# Data for crystals of two elements: locating a given minimum optical phonon frequency

Among 10 crystals of two elements, one with a minimum optical phonon frequency of 46.58 cm⁻¹ is wanted, to within 7.00 cm⁻¹. The minimum optical phonon frequency is obtained for each candidate in turn with PBE+D3(BJ), using Quantum ESPRESSO 7.5.

Previous calculations give the volume per atom for each of the candidates. These values are set out in the table that follows.

| candidate | structure | volume per atom (Å³) |
|---|---|---|
| CdI2 | P-3m1 | 35.49 |
| HgF2 | fluorite | 14.74 |
| SbI3 | R-3 | 40.35 |
| CdBr2 | P6_3mc | 28.96 |
| CdI2 | R-3m | 35.55 |
| MgF2 | CdI2 type | 12.17 |
| BaO2 | I4/mmm | 16.79 |
| Li3Bi | Fm-3m | 17.30 |
| SiS2 | P4_2/nmc | 20.51 |
| BaI2 | Pnma | 41.14 |

The choice is guided by earlier results for crystals of two elements: within that group, those with a larger volume per atom mostly show a lower minimum optical phonon frequency.

For SbI3, the first candidate, the minimum optical phonon frequency comes out at 36.17 cm⁻¹. This is too low, so the next candidate has a smaller volume per atom: CdI2 (R-3m), with 35.55 Å³. It gives 51.69 cm⁻¹. This crystal matches the target within the tolerance and is the one sought.